Finding the strain along [11-20] under uniaxial stress that gives Mg2AsI (R3m) the wanted uniaxial stress

Let's find which strain along [11-20] under uniaxial stress brings the uniaxial stress of Mg2AsI (R3m) to -0.701 GPa, within 0.100 GPa. The calculations use SCAN in VASP. Runs exist for -3, -1.5, +1.5 and +3 %. Those are the only settings we can pick from.

At +3 %, the first calculation comes out at 1.194 GPa.

The value so far is too high. We know that more stretching needs more tensile stress, so the next setting should lie on the side that corrects this. That points to -1.5 %, which gives -0.665 GPa.

Since this is within the tolerance of the target value, there is no need for another run.